# Biaxial strain in the (0001) plane and the band gap of AlInO3 (P6_3/mmc)

The task is to locate the biaxial strain in the (0001) plane for which the band gap of AlInO3 (P6_3/mmc) equals 2.196 eV, with a tolerance of 0.010 eV. All runs use PBE in CP2K. Before these calculations, all structures had been relaxed using r2SCAN. Because the runs were restricted to -1.5, -0.75, 0, +0.75 and +1.5 %, intermediate settings are not considered here.

The first run, at 0 %, gives 2.348 eV. The value is too high. Since one run alone does not indicate the direction, a second calculation follows at +1.5 %, yielding 2.198 eV. In total two runs were needed, as this result falls within the tolerance.